A crystal with a chosen density among crystals that contain platinum

Aim: find which of 8 crystals that contain platinum has a density of 9.93 g/cm³, within 0.20 g/cm³. The density is calculated with PBE+D3(BJ) in VASP, one candidate at a time. Each candidate's mean atomic mass is already available:

| candidate | structure | mean atomic mass (u) |
|---|---|---|
| FePt | P4/mmm | 125.46 |
| In2Pt | antifluorite | 141.57 |
| Al2Pt | antifluorite | 83.01 |
| MnPt | P4/mmm | 125.01 |
| PtSe2 | R3m | 117.67 |
| PtSn | NiAs type | 156.90 |
| PtS2 | P6_3/mmc | 86.40 |
| ScPt | CsCl type | 120.02 |

For crystals that contain platinum, earlier results link mean atomic mass and density. A higher mean atomic mass mostly comes with a higher density. The choice below follows this. First candidate: FePt. Its density comes out at 15.35 g/cm³. The result is too high. Next is a crystal with a lower mean atomic mass: Al2Pt, with 83.01 u. It gives 8.12 g/cm³. A straight line through the last two results puts the target at a mean atomic mass of about 93.64 u. Of the candidates left, PtS2 comes nearest with 86.40 u, and it gives 8.10 g/cm³. This step went away from the target, although the rule of thumb said otherwise. So the mean atomic mass does not explain everything. PtS2 is set aside, and the search continues. To bring the result up, PtSe2 is calculated next, with a higher mean atomic mass of 117.67 u. It gives 9.81 g/cm³. It matches 9.93 g/cm³ within the tolerance. The search ends with this crystal.